Among 14 crystals of space group P-3m1, a band gap of 5.948 eV (tolerance 0.200 eV) is sought. Each candidate is calculated in turn with GLLB-SC using GPAW 26.7.0. All calculations start from structures previously relaxed with PBE+D3(BJ).

The table below lists the mean atomic mass already known for each candidate.

```
candidate	mean atomic mass (u)
HC	7
PbBi4Te7	161
ZrSnS4	56
ZnCd2Br6	86
ZnCd2I6	117
HfSnO4	60
HfSn4S10	65
ZrP2H2O6	23
Pt2SnS6	78
ZnCd2Cl6	56
ZrHfS4	66
ZrMo2O8	37
ZrSn4S10	59
HfSn2S6	68
```

In earlier results for crystals of space group P-3m1, the band gap is mostly smaller when the mean atomic mass is higher. This is used to choose the next candidate.

Run 1 is HfSn2S6. Its band gap is 2.046 eV. The result falls short of the target. Next is a crystal with a lower mean atomic mass, HC (7 u), which gives 5.955 eV. This is the crystal that was looked for, after two runs.